**Finding the biaxial strain in the (010) plane that gives TaNbAl6 (Cmmm) a chosen mean nearest-neighbour distance**

Here we search for one setting. What biaxial strain in the (010) plane brings the mean nearest-neighbour distance of TaNbAl6 (Cmmm) to 2.6452 Å? We accept any result within 0.0030 Å. The runs use the unnamed code with PBEsol. Runs are possible at -2.25, -1.5, -0.75 and 0 %, and at no other setting.

The first run is at 0 %. It gives 2.7041 Å.

Physics tells us that stretching a crystal usually moves its atoms apart. The value is too high, so we step to -0.75 %. The result is 2.6839 Å.

A linear estimate gives about -2.19 %. We pick -2.25 %, the closest available setting. The run gives 2.6434 Å.

The result lies within the tolerance. The search is over after three runs.

Here is the full list of runs. The order is the order of calculation.

| strain (%) | mean nearest-neighbour distance (Å) |
|---|---|
| 0 | 2.7041 |
| -0.75 | 2.6839 |
| -2.25 | 2.6434 |